This part of the report searches 9 crystals of space group I4/mmm for one with a maximum zone-centre phonon frequency without LO shift of 284.03 cm⁻¹, within 20.00 cm⁻¹, and the maximum zone-centre phonon frequency without LO shift of each candidate is calculated in turn with MACE-MPA-0+D3(BJ) in MACE.

For each of the candidates, the bulk modulus had already been calculated previously, and the values are listed below.

<table>
<tr><th>candidate</th><th>bulk modulus (GPa)</th></tr>
<tr><td>BaLi2Ta2O7</td><td>112.0</td></tr>
<tr><td>LiAuO</td><td>79.5</td></tr>
<tr><td>Sr4Sb2O</td><td>44.4</td></tr>
<tr><td>Sr2SiO4</td><td>139.0</td></tr>
<tr><td>Sc2Al2InN5</td><td>213.8</td></tr>
<tr><td>Ba3Lu2O6</td><td>92.7</td></tr>
<tr><td>Ba3Sn2O7</td><td>117.9</td></tr>
<tr><td>Mg4ZnO5</td><td>162.8</td></tr>
<tr><td>Cs2RbI3</td><td>10.4</td></tr>
</table>

Since earlier results for crystals of space group I4/mmm show that a higher bulk modulus generally comes with a higher maximum zone-centre phonon frequency without LO shift, this was used as a guide in the search.

The search begins with Cs2RbI3, for which the calculation gives 78.41 cm⁻¹.

Since the result is too low, I chose a crystal with a higher bulk modulus next, namely LiAuO (79.5 GPa), and it gives 627.63 cm⁻¹.

Drawing a straight line through the last two results, the target would be reached at a bulk modulus of about 36.3 GPa, so the nearest remaining candidate, Sr4Sb2O (44.4 GPa), was calculated next and gives 281.76 cm⁻¹.

This meets the target of 284.03 cm⁻¹ within the tolerance, so the search ends with this crystal after three runs.